I want to know at which share of Ti replaced by Sn the lattice parameter c of TiO2 (P6_3/mmc) comes to 9.52 Å, within 0.04 Å. To find out, I run rigid-ion Morse calculations in LAMMPS. The settings at which I am able to carry out runs are 0, 25, 50, 75 and 100 %.

A run at 100 % comes first, and it yields 10.22 Å. Since I began at an extreme setting and the value was too high, every remaining candidate lies on one side of it. I therefore move to 50 % and obtain 9.86 Å. A straight line through the last two runs reaches the target at about 3 %. The nearest setting available is 0 %, which gives 9.50 Å. The result is close enough to the target, so I end the search after three runs.

The table below lists all the runs I have just described, in the order in which I made them.

```
share replaced (%)	c (Å)
100	10.22
50	9.86
0	9.50
```